The density of crystals that contain phosphorus: locating a target value

Which of the 12 crystals that contain phosphorus has a density of 4.5 g/cm³? A result within 0.1 g/cm³ is accepted, and the density is obtained for each candidate separately from LDA calculations in CP2K 2026.2.

Values of mean atomic mass, already available for all candidates, are listed here.

```
candidate   structure  mean atomic mass (u)
Ga4SbAs2P        Pmm2                  72.7
La2P           I4/mmm                 102.9
GaP          wurtzite                  50.3
In5As3P2           C2                  86.1
AlGaInP3         P3m1                  50.7
Al2GaInP4       P-4m2                  45.3
MgSiP2           R-3m                  28.6
GaBP2            P3m1                  35.6
In3SbAsP         P3m1                  95.4
Al2GaP3          Imm2                  36.1
Ga2In2Sb3P       Cmm2                  95.7
Al4GaP5          Imm2                  33.3
```

For crystals that contain phosphorus, earlier results indicate that the density is mostly higher where the mean atomic mass is higher. This trend is used in choosing the next candidate.

For Al4GaP5, taken first, the density comes out as 2.8 g/cm³.

The value lies below the target. A candidate with a higher mean atomic mass is therefore needed, and Ga4SbAs2P, with 72.7 u, is calculated, giving 5.3 g/cm³.

This is too high, so a crystal with a lower mean atomic mass is taken next: AlGaInP3, whose mean atomic mass is 50.7 u. It gives 3.9 g/cm³.

On the basis of the results obtained and the rule used to guide the search, the required crystal is expected to have a mean atomic mass between 50.7 u and 72.7 u. None of the candidates not yet calculated falls within this interval. The closest value found is that of AlGaInP3, 3.9 g/cm³, and the search is therefore ended after three runs.